This section describes how I searched 10 films with (010) faces that contain arsenic for an electron affinity of 4.3 eV (within 0.1 eV), computing the electron affinity for each candidate in turn with PBEsol in Quantum ESPRESSO.

From earlier calculations, I have the following values of band gap for the candidates.

```
candidate,crystal structure,film,band gap (eV)
Ga4SbAs3(010),Cm,10.2 Å,0.98
In2SbAs(010),Cm,20.1 Å,0.30
AlGa3As2P2(010),Cm,3.9 Å,1.72
GaIn4AsP4(010),Cm,6.2 Å,0.51
CdAs(010),Pbca,7.8 Å,0.65
AlGa3InAs5(010),Imm2,8.1 Å,0.86
Al2In3As2P3(010),Cm,6.1 Å,0.45
Al3Ga2InAs6(010),Cm,18.3 Å,0.82
Si2As2O(010),Cmc2_1,6.3 Å,1.03
AlGa3As3P(010),Cm,4.0 Å,1.65
```

For films with (010) faces that contain arsenic, earlier calculations show that the electron affinity mostly falls as the band gap rises: a larger band gap usually comes with a smaller electron affinity. This guided my choice.

The electron affinity of AlGa3As3P(010), the first candidate, is 3.8 eV.

Because this is too low, I picked Ga4SbAs3(010) next, with a smaller band gap (0.98 eV). The calculation yields 4.0 eV.

The value is below the target. Moving to a smaller band gap, I calculated CdAs(010), whose band gap is 0.65 eV, and found 3.9 eV.

The result for CdAs(010) moved away from the target, contrary to the rule of thumb, so the band gap is clearly not the only factor. I continued the search from here. To raise the result, I turned to In2SbAs(010), which has a smaller band gap of 0.30 eV. Its result is 4.3 eV.

This crystal is therefore the one I was looking for.